HfS2 (CdI2 type): adjusting share of S replaced by Se to reach a given band gap

Target: a band gap of 0.24 eV for HfS2 (CdI2 type), to within 0.02 eV, by varying the share of S replaced by Se. Calculations were done with LDA in VASP. The geometries used here come from an earlier relaxation with PBE+D3(BJ). Only 0, 25, 50 and 75 % can be used as settings for the runs.

At 0 % the result is 0.68 eV. Starting from an extreme setting gave a value above the target. That leaves only the settings on one side, and 50 % comes next, at 0.43 eV. From the last two runs, a linear estimate gives roughly 88 %. The run at 75 %, the closest available, yields 0.24 eV. This is close enough to 0.24 eV, and the search ends after three runs.